**Determination of the biaxial strain in the (010) plane that gives Si2N2O (Cmc2_1) a specified mean nearest-neighbour distance**

Calculations with r2SCAN in the unnamed plane-wave code are used to find the biaxial strain in the (010) plane at which the mean nearest-neighbour distance of Si2N2O (Cmc2_1) comes to 1.6482 Å, to within 0.0008 Å. Calculations are available only at -3, -2, -1 and 0 %.

The first run, at 0 %, gives 1.6631 Å. Because stretching a crystal usually moves its atoms apart, a value that is too high points to −2 % as the next setting. This run gives 1.6522 Å. On a linear estimate from the last two points, the target would be met at about −2.7 %. A run at −3 %, the nearest setting available, gives 1.6479 Å. This result, 1.6479 Å at −3 %, lies within the tolerance, and the search is concluded after three runs.